Which of 9 films that contain lutetium has an electron affinity of 2.263 eV, to within 0.070 eV? The electron affinity is calculated with r2SCAN in VASP 6.6.1, one candidate at a time. Relaxation of the structures was done first, with PBEsol.

Each candidate has a known band gap from earlier calculations. They are as follows.

```
candidate          crystal structure                    film  band gap (eV)
LuTaO4(010)                     P2/c                   5.4 Å            5.2
LuNiSb(110)             half-Heusler                   4.4 Å            0.2
LaLuCO(11-20)                    R3m                   7.1 Å            0.9
LaLuY2O6(010)                      –  8 Å, Lu at the surface            3.1
Lu2O3(0001)                    P-3m1                  11.3 Å            4.7
LuScNi2Sb2(11-20)                R3m                   4.3 Å            0.4
LuVO4(110)                  I4_1/amd                   9.9 Å            3.0
LuF3(10-10)                    P-3m1                  16.5 Å            7.9
Lu2Si2O7(110)                   C2/m                  15.9 Å            4.7
```

Earlier results suggest a rule for films that contain lutetium. Those with a larger band gap mostly show a smaller electron affinity, and the next candidate is picked accordingly. LuScNi2Sb2(11-20) is calculated first and gives 3.304 eV. Since the value is too high, LuVO4(110) is chosen for its larger band gap of 3.0 eV. Its result is 5.011 eV. LuVO4(110) does not follow the guide: its result is further off. Band gap alone does not decide the matter, and the search continues. Since the value is too high, LuF3(10-10) is chosen for its larger band gap of 7.9 eV. Its result is 1.611 eV. Since the value is too low, Lu2O3(0001) is chosen for its smaller band gap of 4.7 eV. Its result is 2.254 eV. The crystal matches the target of 2.263 eV, so no further crystals need checking.